## MnFe3Co2 (P-3m1) with the biaxial strain in the (0001) plane varied to match a required density

The exercise asked at which biaxial strain in the (0001) plane the density of MnFe3Co2 (P-3m1) reached 8.62 g/cm³, within 0.01 g/cm³. Calculations with PBEsol in VASP were used to answer it. Runs could be carried out only at 0, +0.5, +1 and +1.5 %, so the search was restricted to these settings.

The first run, at +0.5 %, gave 8.56 g/cm³. The result so far was too low. Since stretching a crystal usually lowers its density, the next run used 0 %, which gave 8.62 g/cm³. This was within the tolerance of the target, and the search ended after two runs.